Target for this search: a density of 8.533 g/cm³ for Fe (I4/mmm), within 0.009 g/cm³, set by choosing the strain along [100] under uniaxial stress. The runs are done with PBE in VASP. We can run the calculations at -1.6, -0.8, 0, +0.8 and +1.6 %, and at no other settings.

The search begins at 0 %, which gives 8.626 g/cm³.

Our value at this stage is too high, and stretching a crystal usually lowers its density. The next setting is therefore +0.8 %, with a result of 8.580 g/cm³.

The linear estimate through the last two points is about +1.62 %. At +1.6 %, the nearest setting available, the result is 8.535 g/cm³.

Here the result falls within the tolerance around the target 8.533 g/cm³, and the search ends.

For reference, all runs carried out so far are collected here in the order they were made.

| strain (%) | density (g/cm³) |
|---|---|
| 0 | 8.626 |
| 0.8 | 8.580 |
| 1.6 | 8.535 |